## Target mean nearest-neighbour distance among crystals of two elements

Goal: a mean nearest-neighbour distance of 2.364 Å ± 0.020 Å among 12 crystals of two elements. Candidates are calculated one by one (r2SCAN-L, VASP 6.6.1).

Each candidate's mean atomic mass is known beforehand and given below.

| candidate | structure | mean atomic mass (u) |
|---|---|---|
| Pt7Sn | Fm-3m | 185.5 |
| AlRu | CsCl type | 64.0 |
| GeSe2 | P4_12_12 | 76.9 |
| PdPt3 | Cmmm | 172.9 |
| Cu3As | ReO3 type | 66.4 |
| NbPt | Pmma | 144.0 |
| SiO2 | P6_322 | 20.0 |
| AuPd | P-3m1 | 151.7 |
| PdTe | wurtzite | 117.0 |
| GaSe | P6_3/mmc | 74.3 |
| NiGe | CsCl type | 65.7 |
| HgS | rock salt | 116.3 |

For crystals of two elements, earlier results link a higher mean atomic mass mostly to a larger mean nearest-neighbour distance. The next candidate is picked accordingly.

Start with PdTe: 2.611 Å.

Too high, hence GeSe2, with mean atomic mass 76.9 u, which is lower. It gives 2.363 Å.

The result meets 2.364 Å within the tolerance, and this crystal is the one looked for.